At which share of N replaced by C does the density of ZrN (rock salt) reach 6.573 g/cm³, within 0.030 g/cm³? Calculations with PBE in VASP 6.6.1 answer this. Only the settings 0, 33.3, 66.7 and 100 % are available for a run, and the search stays within them.

The search begins at 0 %, which gives 7.200 g/cm³.

The search starts at the end of the available range, but the value there is too high. As a result, every remaining candidate lies on one side, and 66.7 % comes next. It yields 6.758 g/cm³.

A linear estimate from the last two runs puts the target near 95 %. We run the nearest available setting, 100 %, and obtain 6.561 g/cm³.

This lies within the tolerance, so the search stops after three runs.